# Data for crystals that contain thallium: locating a given band gap

The aim is to find which of 13 crystals that contain thallium has a band gap of 0.953 eV, to within 0.200 eV. The band gap is calculated with PBE0 in VASP, one candidate at a time. The structures used had previously been relaxed with PBEsol. For every candidate, the mean atomic mass is known in advance:

```
candidate            mean atomic mass (u)
GaTlCu2S4 (I-4)                     66.18
Tl5CuSe8 (P-42m)                   122.66
CsRbScTlCl6 (F-43m)                 68.04
YTlTe2 (R-3m)                      137.12
CsMg2TlCl6 (P-6m2)                  59.86
CsRbTlSbCl6 (F-43m)                 75.72
CsRbYTlCl6 (F-43m)                  72.44
V2InTlO6 (R3)                       51.71
CsTiTlF6 (P3m1)                     55.46
RbTl2BiI6 (Fm-3m)                  146.46
TlBiTe2 (R-3m)                     167.14
ScTi2TlS6 (Pmm2)                    53.74
Tl3Cu5O4 (C2)                       82.91
```

Previous work on crystals that contain thallium shows that a higher mean atomic mass usually goes with a smaller band gap. Within crystals that contain thallium, this serves as a guide when choosing which candidate to calculate.

Beginning with CsRbScTlCl6, the result is 5.204 eV. The result is above the target, which points to a crystal with a higher mean atomic mass. YTlTe2, whose mean atomic mass is 137.12 u, gives 1.443 eV. On a straight line through the two latest results, the target corresponds to a mean atomic mass of about 146.12 u. Among the remaining candidates RbTl2BiI6 is nearest, with 146.46 u. Its value is 4.024 eV. The value for RbTl2BiI6 departs from the target, contrary to expectation from its mean atomic mass. Other factors play a part, and the search proceeds. Since the result exceeds the target, TlBiTe2 is chosen next for its higher mean atomic mass of 167.14 u. Its value is 1.051 eV. The crystal sought has therefore been found, after four runs.